At which strain along [100] under uniaxial stress does the volume per atom of CaZn2Cu3 (Cmmm) come to 16.238 Å³? The tolerance is 0.020 Å³. To answer this, I ran SevenNet-0 calculations in SevenNet 0.13.0. We were limited to runs at -3, -1.5, 0, +1.5 and +3 %.

The first calculation is at 0 %. The result is 16.145 Å³. So far the result is too low. Since stretching a crystal usually gives it more volume, the next setting should be +3 %. The run with +3 % gives 16.352 Å³.

The last two runs define a straight line. This line reaches the target at roughly +1.3 %. The run at the nearest setting, +1.5 %, gives 16.248 Å³. The result matches 16.238 Å³ within the tolerance. So the search stops after three runs.

The following table gives each run in the order of calculation.

| strain (%) | volume per atom (Å³) |
|---|---|
| 0 | 16.145 |
| 3 | 16.352 |
| 1.5 | 16.248 |